Task: find the strain along [0001] under uniaxial stress at which the volume per atom of Ti2Si3C5 (P3m1) reaches 11.082 Å³ within 0.006 Å³, using LDA calculations in CP2K. The calculations can be run at -1, -0.5, 0, +0.5 and +1 % and at no other setting.

First, at 0 %, the result is 11.024 Å³.

The value is too low. Since stretching a crystal usually gives it more volume, the next setting is +0.5 %, which gives 11.053 Å³.

The last two runs, joined by a straight line, point to about +1.00 %. At +1 %, the closest available, the result is 11.083 Å³.

This is within the tolerance of the target, so the search ends.